For AlGaN2O8 (C2), we look for the biaxial strain in the (001) plane at which the minimum direct gap comes to 6.98 eV, allowing 0.01 eV either way. We use mBJ in VASP for each calculation. A different method, PBE, was used earlier to relax the crystal structures. For this question, the runs are limited to -1.6, -0.8, 0, +0.8 and +1.6 %. Other settings cannot be computed here.

The first run, at 0 %, gives 6.92 eV. We are below the target, and one run is not enough to know the direction. So the next run is at +0.8 %, and it gives 6.88 eV.

That moved the value away from the target. So we turn around and try −1.6 %, which gives 6.98 eV. This result is within the tolerance, and we are done after three runs.

Here are all the runs from this walkthrough, shown in the order we ran them.

```
strain (%)  minimum direct gap (eV)
0                              6.92
0.8                            6.88
−1.6                           6.98
```